Question: at which share of Br replaced by Cl does the volume per atom of BiSBr (Pnma) reach 26.27 Å³, within 0.09 Å³? Calculations with PET-MAD-S 1.6+D3(BJ) in UPET answer it. Runs are possible only at 0, 25, 50, 75 and 100 %.

We start at 25 % and get 27.08 Å³. This exceeds the target, but one result cannot say which way to move. A second run at 0 % gives 27.49 Å³. A straight line through the last two results puts the target at roughly 74 %. At 75 %, the nearest setting available, the value is 26.21 Å³. This meets the target of 26.27 Å³ within the tolerance, and the search stops.